Using PBE in Elk, I searched for the strain along [001] under uniaxial stress that brings the band gap of AlF3 (ReO3 type) to 7.480 eV, within 0.030 eV. The geometries were relaxed with PBEsol in a separate step before I ran these calculations. Runs can be done at -1.5, 0, +1.5 and +3 % and at no other setting.

At 0 %, the first run gave 7.657 eV. The value is too high, and one run alone does not show the direction. A second run at +3 % gave 7.396 eV.

A straight line through the last two runs reaches the target at about +2.0 %. The nearest setting available is +1.5 %, and it gave 7.530 eV. This search ended without a match. +1.5 % and +3 % are next to each other among the available settings, and their results enclose 7.480 eV, yet both fall outside the tolerance. I record +1.5 % as the closest, with 7.530 eV. Interpolating linearly between them puts the target at about +2.1 %.